We looked for a crystal among 11 crystals of space group Pm whose volume per atom is 16.32 Å³, within 0.30 Å³, calculating one candidate at a time using PBEsol in GPAW 26.7.0.

We already know the mean atomic mass for all candidates, as shown below.

```
candidate,mean atomic mass (u)
NiCuAg4Sn2,98.9
ZrNiSiGe,62.7
ScRh6Se2C2,76.8
V3Al3N8,24.7
ZrCu2PbS4,69.2
Ta2W2Te6SeS,133.9
HfNiSiGe,84.5
Ni2PdRuSi4,54.7
HfSi2N4,41.5
Si7Ge3PbC5,42.6
TiNiSiGe,51.8
```

Earlier results for crystals of space group Pm show that those with a higher mean atomic mass mostly have a larger volume per atom. This guides the choice of the next candidate.

First in line is ScRh6Se2C2. Its volume per atom is 13.98 Å³. Too low, so we looked for a higher mean atomic mass. The choice is HfNiSiGe, whose mean atomic mass is 84.5 u, and the result is 15.27 Å³. The last two results, joined by a straight line, suggest a mean atomic mass of about 90.8 u. The nearest candidate still available is NiCuAg4Sn2 at 98.9 u. It gives 16.49 Å³. That settles it. This crystal is the one looked for, after three runs in total.